**Identification of a crystal with a given volume per atom among crystals that contain oxygen**

The aim is to identify, among 13 crystals that contain oxygen, a crystal with a volume per atom within 0.2 Å³ of 10.1 Å³. The volume per atom is obtained with PBE+U in VASP 6.6.1 for a single candidate at a time.

The mean atomic mass is already known for each candidate and is listed below:

| candidate | mean atomic mass (u) |
|---|---|
| Sr2NiB6O12 (R-3) | 23.4 |
| Co2CuO4 (Imma) | 35.1 |
| CrPd2O4 (spinel) | 47.0 |
| NbMn2SbO6 (Cmcm) | 42.1 |
| FeSO3F (P2_1/c) | 25.8 |
| MnCuPO4 (Cmcm) | 30.5 |
| Sr3VO4F (I4/mcm) | 44.1 |
| CaMnGe2O6 (C2/c) | 33.6 |
| LiAl2Co3O8 (R3m) | 26.1 |
| CsFeW2O8 (P-3c1) | 57.0 |
| NiSn2O5 (Cmcm) | 47.0 |
| GaCo2O4 (I4_1/amd) | 35.9 |
| SrMn2Fe2O8 (R-3) | 33.6 |

Within crystals that contain oxygen, earlier calculations show that a larger volume per atom mostly accompanies a higher mean atomic mass. Candidates are chosen with this in mind.

1. For NiSn2O5, the first candidate, the calculation yields 13.4 Å³.
2. The value lies above the target. The search therefore turns to GaCo2O4, whose mean atomic mass of 35.9 u is lower, and obtains 10.5 Å³.
3. The last two results, joined by a straight line, suggest a mean atomic mass of about 34.4 u. Among the candidates not yet calculated, Co2CuO4 (35.1 u) is closest. It gives 10.0 Å³.

Its value lies within the tolerance, and this crystal is accordingly the one that was sought. The search required three runs.